**The formation energy of crystals that contain sodium and a search for a chosen value**

Here we search 12 crystals that contain sodium for one whose formation energy comes to -1.6071 eV/atom within 0.0900 eV/atom. Calculations with MACE-MPA-0 in MACE are run for one candidate at a time. Before starting, it helps to look at the volume per atom of the candidates, which earlier calculations have already provided.

| candidate | structure | volume per atom (Å³) |
|---|---|---|
| Na2BeSiO4 | Pc | 11.1 |
| NaIn | Fd-3m | 25.9 |
| NaCu3O2 | R-3m | 14.8 |
| Na2SeO | P31m | 20.3 |
| NaInSi2O6 | C2/c | 12.1 |
| Na4SeSO8 | F222 | 14.0 |
| NaBiO2 | C2/c | 16.0 |
| NaSbO3 | cubic perovskite | 12.5 |
| NaCrWS4 | P2/m | 20.2 |
| CsNaSe | half-Heusler | 42.2 |
| NaBi | P4/mmm | 29.4 |
| Na3InS2 | Pmmm | 29.2 |

Earlier results for crystals that contain sodium show that those with a larger volume per atom mostly have a higher formation energy. We used this to guide our choice of candidates. First we calculate NaBiO2, which gives -1.5167 eV/atom. That lies above the target, so we move to NaCu3O2, which has a smaller volume per atom of 14.8 Å³. The calculation gives -0.7288 eV/atom. The result for NaCu3O2 moved away from the target, against the rule of thumb. So the volume per atom is not all that counts, and we continue the search. Since we are above the target, we look for a smaller volume per atom. For Na2BeSiO4 it is 11.1 Å³, and the result is -2.5920 eV/atom. If the result changes linearly with the volume per atom through the last two points, the target lies at about 13.1 Å³. We therefore take NaSbO3, whose volume per atom of 12.5 Å³ is the closest left, and get -1.6464 eV/atom. This crystal is therefore the one we set out to find, with -1.6071 eV/atom as the target, and no further candidates needed checking.